## AuSbSeS (R3m): minimum direct gap controlled by pressure

Which pressure gives AuSbSeS (R3m) a minimum direct gap of 1.19 eV, to within 0.01 eV? PBE+D3 runs in CP2K 2026.2 settle this. Runs are possible only at the following settings: 0, 1, 2, 3 and 4 GPa.

Starting at 0 GPa, the result is 1.44 eV. Since the first run sat at one end of the range and came out too high, only the settings on the opposite side are left. 1 GPa is next and gives 1.39 eV.

A linear estimate from the last two runs gives about 5.0 GPa. The next run uses the nearest setting, 4 GPa, and gives 1.19 eV. That is within the tolerance. The search stops here, after three runs.